We search for the strain along [1-100] under uniaxial stress at which the band gap of Sc2GaInO6 (R3) reaches 3.21 eV within 0.01 eV, computing each run with PBEsol in the unnamed code. We restrict the calculations to the settings -1.5, 0, +1.5 and +3 %, since the setup admits no others.

Starting at 0 %, we find 3.26 eV. This is too high, and one run does not show which way to go, so we make a second run at +3 %. It gives 3.16 eV.

From a linear estimate through the last two points, the target lies at about +1.5 %. At the nearest setting, +1.5 %, we find 3.22 eV. That meets the tolerance, so no further run is needed.